# Selection by minimum direct gap among crystals of space group Cm

From a set of 11 crystals of space group Cm, a crystal with a minimum direct gap of 1.28 eV, within 0.05 eV, is to be found by successive LDA calculations with GPAW with local orbitals. The geometries used here were obtained from an earlier relaxation with r2SCAN+D3(BJ). The table below lists the previously known mean atomic mass of each candidate.

| candidate | mean atomic mass (u) |
|---|---|
| Ga2SeS | 62.62 |
| GaIn3Se3S | 85.39 |
| Al2SeS | 41.25 |
| Bi2Sb4Te8Se | 133.65 |
| Sn2SeS3 | 68.76 |
| Sc4Bi2Te8Se | 113.17 |
| ZrSn2Se3S3 | 73.53 |
| MoSeS | 68.99 |
| ZrHfSe3S | 89.78 |
| Bi2As4Te8Se | 121.16 |
| WMoTe2S2 | 99.85 |

Candidates are selected on the basis that, for crystals of space group Cm, earlier results mostly link a higher mean atomic mass with a smaller minimum direct gap.

For GaIn3Se3S, chosen as the starting candidate, the minimum direct gap is found to be 0.37 eV. The value falls short of the target, so a candidate with a lower mean atomic mass is chosen. For Al2SeS (41.25 u), 2.15 eV is obtained. A linear estimate from the last two results puts the target near a mean atomic mass of 62.82 u. The nearest remaining candidate, Ga2SeS, with 62.62 u, yields 1.56 eV. From a straight line through the two most recent results, a mean atomic mass of about 72.76 u is expected to meet the target. ZrSn2Se3S3 (73.53 u) comes closest among those left and gives 0.47 eV. Taking a straight line through the preceding two results, a mean atomic mass near 65.42 u is predicted. Among the remaining crystals, Sn2SeS3 (68.76 u) is nearest and yields 1.06 eV. The search was concluded without a match. Based on the results obtained and the selection rule applied, the sought crystal is expected to have a mean atomic mass between 62.62 u and 68.76 u, but no untried candidate falls within this interval. The closest result, 1.06 eV, was obtained for Sn2SeS3.